Using ABINIT and PBE, we sought the pressure at which the lattice parameter c of Sc (hcp) comes to 5.0829 Å, with a tolerance of 0.0090 Å. The possible settings are 0, 1.5, 3 and 6 GPa, and no others.

Starting at 0 GPa, we obtain 5.1791 Å. 1.5 GPa is run next, because the value is too high and pressure usually shortens the lattice parameters. It gives 5.1282 Å. From a straight line through the last two runs, the estimate is 2.8 GPa. The run at 3 GPa, nearest to it, gives 5.0825 Å. That is within tolerance, so no further run is needed. The search took three runs.